We have 13 films that contain bismuth and want one with a work function of 4.18 eV, give or take 0.05 eV. The work function is obtained from PBEsol calculations in VASP 6.6.1, for one candidate after another. The following table collects the mean nearest-neighbour distance of the candidates, as found in earlier calculations.

| candidate | crystal structure | film | mean nearest-neighbour distance (Å) |
|---|---|---|---|
| InNi2AuBi(11-20) | P3m1 | 4.4 Å | 2.576 |
| GaNiIrBi(100) | Pmn2_1 | 7.8 Å | 2.486 |
| Na6BiSb(11-20) | P-6m2 | 8.0 Å | 3.064 |
| InAg3Bi2(100) | – | 7 Å, Bi at the surface | 2.849 |
| Ga3Bi2P(110) | – | 13 Å, P at the surface | 2.564 |
| Bi3SbAs2(100) | – | 11 Å, Sb at the surface | 2.771 |
| Mg2Bi(010) | Amm2 | 7.1 Å | 3.050 |
| Ni2AuBi(110) | Heusler | 6.7 Å | 2.629 |
| Bi4Te2Se(11-20) | R-3m | 8.8 Å | 2.907 |
| LiBi(110) | P4/mmm | 11.8 Å | 3.083 |
| Ni3Sn2Bi2(001) | C2/m | 10.4 Å | 2.575 |
| Al3GaBiAs3(11-20) | R3m | 6.2 Å | 2.489 |
| Na3Bi(110) | Fm-3m | 10.7 Å | 3.187 |

The choice is guided by what earlier results show for films that contain bismuth, namely that a larger mean nearest-neighbour distance mostly comes with a smaller work function. We calculate GaNiIrBi(100) first and obtain 4.28 eV. That is too high, so next we take a crystal with a larger mean nearest-neighbour distance: Ga3Bi2P(110), whose mean nearest-neighbour distance is 2.564 Å. It gives 4.79 eV. Contrary to the rule of thumb, Ga3Bi2P(110) takes us further from the target. The mean nearest-neighbour distance is clearly not the only factor, and the search goes on. To bring the value down, we pick InAg3Bi2(100), whose mean nearest-neighbour distance of 2.849 Å is larger. This yields 4.19 eV. This result is within the tolerance of the target value, so the search stops, having needed three runs.